## Finding the strain along [001] under uniaxial stress that gives TaNb5As2P4 (Imm2) a target transverse strain

Goal: a transverse strain of -0.128 % (tolerance 0.030 %) for TaNb5As2P4 (Imm2), by adjusting the strain along [001] under uniaxial stress. Method: PBEsol in VASP. Only the settings -1, -0.5, +0.5 and +1 % are open to me for calculations.

I started at -1 % and obtained 0.266 %.
So far the result is too high. It is known that a crystal that is stretched in one direction usually shrinks across it. On that basis I continued with -0.5 %, which gave 0.135 %.
From a straight line through the last two runs I expected the target near +0.50 %. The run at +0.5 %, the nearest setting, gave -0.131 %.
The result lies within the tolerance of the target, so no further runs are needed.